The task is to find the biaxial strain in the (110) plane at which the minimum direct gap of LiCdPO4 (I-4) reaches 3.674 eV, to within 0.007 eV. Calculations with PBE in VASP are used to answer it. For this study, calculations are possible at -1.6, -0.8, 0, +0.8 and +1.6 % and at no other setting.

Starting at 0 %, the value obtained is 3.738 eV. This is too high, and a single run does not show which way to go, so a second run was made at +0.8 %. It gives 3.675 eV. This is within tolerance of the target, so the search ends after two runs.